### Determination of the thickness of a film with (001) faces at which AlAu2 (I4/mmm) attains a target surface energy

The aim was to find the thickness of a film with (001) faces for which the surface energy of AlAu2 (I4/mmm) equals 1.478 J/m² to within 0.002 J/m². To this end, PBEsol calculations were run with the unnamed code. For this search, computations are limited to the settings 4.4, 8.7, 13.1 and 17.4 Å.

A first calculation was made at 4.4 Å, yielding 1.337 J/m². A value below the target was obtained in the first run, which used a setting at one end of the range. The search is therefore continued on the one remaining side, with 13.1 Å. The result is 1.479 J/m². This lies within the tolerance, and the search is ended.